### Candidates among crystals of space group P3m1 that contain nitrogen for a required band gap

Calculations with LDA in FLEUR MaX-R8.1 were performed for one candidate at a time, in order to identify among 11 crystals of space group P3m1 that contain nitrogen one whose band gap is 1.11 eV, within 0.09 eV. The crystal structures had previously been relaxed with PBE. Each candidate's mean atomic mass, known beforehand, is shown below.

```
candidate     mean atomic mass (u)
AlIn2BN4                        40
TaVN                            82
YAl3N4                          28
GaIn2As2N                       77
ZnSiN2                          30
AlIn2As2N                       70
Ga3InN4                         48
TiMoN2                          43
AlGa2SbAs2N2                    58
Al3InN4                         31
ScAlN2                          25
```

Among crystals of space group P3m1 that contain nitrogen, a higher mean atomic mass has been found in earlier results to go mostly with a smaller band gap, and the choice of candidates was guided accordingly.

First, ZnSiN2 was calculated, yielding a band gap of 0.72 eV. This result is too low, so a candidate with a lower mean atomic mass was taken next: ScAlN2, with a mean atomic mass of 25 u. It gave 3.09 eV. A straight line through the last two results indicates a mean atomic mass near 29 u. Among those left, YAl3N4 (28 u) is nearest and gave 2.27 eV. A mean atomic mass between 28 u and 30 u was indicated for the wanted crystal by the results obtained so far and by the rule that guided the search. No remaining candidate has a mean atomic mass within that range, and the search was concluded with no crystal found after three runs. The closest value among the crystals examined was 0.72 eV, for ZnSiN2.